The task is to find the biaxial strain in the (010) plane that brings the band gap of BN (Fmm2) to 3.43 eV, within 0.01 eV. Each run uses PBE in Elk. The crystal structures come from an earlier relaxation with a different method, rev-vdW-DF2. Runs are possible at -1.5, -0.75, 0, +0.75 and +1.5 % only.

The search begins at -0.75 %, which yields 3.47 eV.

The result lies above the target. A second run at +0.75 % shows the direction and gives 3.38 eV.

A linear estimate from the last two runs puts the target near -0.08 %. The run at 0 %, the closest setting available, gives 3.43 eV.

This lies within the tolerance, so the search stops here.